Screening crystals that contain arsenic by isotopically pure lattice thermal conductivity at 300 K

We are looking among 10 crystals that contain arsenic for one with an isotopically pure lattice thermal conductivity at 300 K of 11.54 W/(m K), give or take 1.00 W/(m K). Candidates are calculated one by one with PET-OMat-S in UPET. The transverse speed of sound for each candidate is already known from earlier calculations:

```
candidate    structure  transverse speed of sound (km/s)
AlGa2AsP2         Imm2                               3.4
BAsO4              I-4                               3.5
Al2InSb2As       I-4m2                               2.4
AlGaBAs3          P3m1                               3.2
Ga2In2Sb3As       Pmm2                               2.1
Zn2GeSnAs4         I-4                               2.5
AlIn2AsP2        I-4m2                               2.8
Al2InAsP2         P3m1                               3.2
CaMg2As2         P-3m1                               3.3
Ga2BSbAs2         P3m1                               2.9
```

Among crystals that contain arsenic, those with a higher transverse speed of sound mostly have a higher isotopically pure lattice thermal conductivity at 300 K as well, judging by earlier results. That shapes which candidate we try.

Our first run is on BAsO4, which gives 43.89 W/(m K).

Since the value is too high, we try Al2InSb2As, which has a lower transverse speed of sound of 2.4 km/s. Result: 10.74 W/(m K).

This crystal fits the requirement, which wraps up the search after two runs.